For 9 crystals of space group P-6m2 I look for a minimum direct gap of 0.31 eV, allowing 0.06 eV. The minimum direct gap is calculated in VASP 6.6.1 with rev-vdW-DF2, one candidate after another. From earlier calculations, the candidates have the formation energies shown here.

| candidate | formation energy (eV/atom) |
|---|---|
| Al2SeS | -0.8633 |
| WMoO4 | -2.0744 |
| WMo3Se8 | -0.6496 |
| WMo3O8 | -2.0767 |
| WTeSe | -0.2714 |
| WMo3Te8 | -0.2054 |
| WMo3S8 | -1.0217 |
| GaB5As3N3 | 0.5512 |
| AlB3N4 | -0.6833 |

For crystals of space group P-6m2, earlier results show that a smaller minimum direct gap mostly comes with a higher formation energy. This guides my choice among the candidates.

I start with WTeSe and obtain 0.65 eV. To bring the value down I take WMo3Te8, whose formation energy of -0.2054 eV/atom is higher. It yields 0.95 eV. Contrary to the rule of thumb, WMo3Te8 lands further from the target. The formation energy evidently does not decide everything, and the search goes on. Since the result lies above the target, I choose a candidate with a higher formation energy. It is GaB5As3N3 (0.5512 eV/atom), and the result is 0.27 eV. The search is complete after three runs, since this is the crystal sought.